## Exercise: adjusting the biaxial strain in the (001) plane to set the volume per atom of FeCo3Ni3Pt (P4mm)

We look for the biaxial strain in the (001) plane that brings the volume per atom of FeCo3Ni3Pt (P4mm) to 11.44 Å³, with a tolerance of 0.01 Å³, using PET-OMat-S calculations in UPET 0.3.1. Calculations are possible at -1.5, -1, -0.5 and 0 %, but not at any setting in between.

The first run, at -0.5 %, gives 11.55 Å³.

Our value is too high. It is known that stretching a crystal usually gives it more volume, so the search continues with -1.5 %. This gives 11.44 Å³.

This is within the tolerance, so the search stops here.